Going through point defects in crystals that contain antimony to match a substitution energy

Which of 12 point defects in crystals that contain antimony has a substitution energy of 0.29 eV, within 0.07 eV? To find out, we run r2SCAN+D3(BJ) calculations in the unnamed code, one candidate per run.

Here is the distance to the site's neighbours for every candidate, taken from earlier calculations:

```
candidate    crystal structure                                                                defect  mean distance to neighbours (Å)
CuSbS2                    Pnma                                            Pt-doped, cell of 32 atoms                            2.466
InSbS                     C2/m                                            Se-doped, cell of 36 atoms                            2.675
Al2In2Sb3As                 Pm                                             P-doped, cell of 32 atoms                            2.520
Mg3BiSb                   P3m1  Li-doped, −0.8% biaxial strain in the (0001) plane, cell of 30 atoms                            3.128
SbI3Cl8                    P-1                                            Se-doped, cell of 36 atoms                            2.445
GaIn4SbP4                  R3m                                            Se-doped, cell of 30 atoms                            2.683
InSb3Te6                   R3m                                             I-doped, cell of 40 atoms                            3.214
Sb2S3                     C2/m                                            As-doped, cell of 30 atoms                            2.675
CdSbS2Br                  C2/m                                            Bi-doped, cell of 30 atoms                            2.834
Mg2InSbN4               Pmn2_1                                            Bi-doped, cell of 32 atoms                            2.107
BiSb3Te6                    P1                                             I-doped, cell of 30 atoms                            3.337
K2TaSbO6                 Fm-3m                                             F-doped, cell of 40 atoms                            2.118
```

Going by earlier results for point defects in crystals that contain antimony, those whose distance to the site's neighbours is larger mostly have a substitution energy that is lower. That steers the next pick.

First up is Pt-doped CuSbS2, at 1.12 eV. The value is too high. A crystal with a larger distance to the site's neighbours is taken next, Se-doped GaIn4SbP4 (2.683 Å), and gives 0.33 eV. This is the crystal that meets 0.29 eV, and we stop.